Goal: a formation energy of -0.5660 eV/atom ± 0.0900 eV/atom among 9 crystals of space group I4/mmm. Candidates are calculated one by one (r2SCAN, VASP 6.6.1).

Each candidate's mean nearest-neighbour distance, taken from earlier calculations, is listed below.

| candidate | mean nearest-neighbour distance (Å) |
|---|---|
| SrHg2Si2 | 2.7271 |
| Sc2Al4FeGe2 | 2.5601 |
| HfCd3 | 3.0123 |
| HfF2 | 2.2917 |
| LuNi2B2C | 1.8408 |
| Mn3GaCo4 | 2.4511 |
| Ca3Ru2O7 | 2.0640 |
| CaAg3 | 3.0314 |
| AuPd | 2.8142 |

Among crystals of space group I4/mmm, a larger mean nearest-neighbour distance has mostly gone with a higher formation energy in earlier results, and the choice follows this.

Start with CaAg3: -0.1635 eV/atom. To come down, the search turns to a smaller mean nearest-neighbour distance: AuPd (mean nearest-neighbour distance 2.8142 Å) yields -0.0802 eV/atom. The result for AuPd moved away from the target, against the rule of thumb, so mean nearest-neighbour distance is not all that counts. The search continues. To come down, the search turns to a smaller mean nearest-neighbour distance: Sc2Al4FeGe2 (mean nearest-neighbour distance 2.5601 Å) yields -0.5367 eV/atom. So this crystal is the one sought.